The question is which of these 15 crystals with the half-Heusler structure has a lattice parameter a of 6.0143 Å, within 0.0400 Å. The lattice parameter a is calculated with PBEsol in VASP, one candidate at a time. Here is the mean atomic mass for all candidates, which was known beforehand.

```
candidate  mean atomic mass (u)
VFeP                      45.92
NbGaPt                   119.24
LiCdP                     50.11
NbRuBi                   134.32
LiCuS                     34.18
ZnAlCo                    50.43
LiPtSi                    76.70
FeNiSb                    78.77
ZnGaSb                    85.62
NbInPt                   134.27
ZrRuSb                   104.68
LuPtBi                   193.01
MgAgSb                    84.64
AlCuPt                    95.20
VFeBi                    105.26
```

Earlier results for crystals with the half-Heusler structure show that those with a higher mean atomic mass mostly have a larger lattice parameter a. That guides the choice of the next candidate. First up is LiPtSi. Its lattice parameter a comes out at 5.6705 Å. That is too low, so the next pick has a higher mean atomic mass: NbGaPt, with 119.24 u. It gives 5.9932 Å. With 5.9932 Å, NbGaPt meets the target, reached in two runs.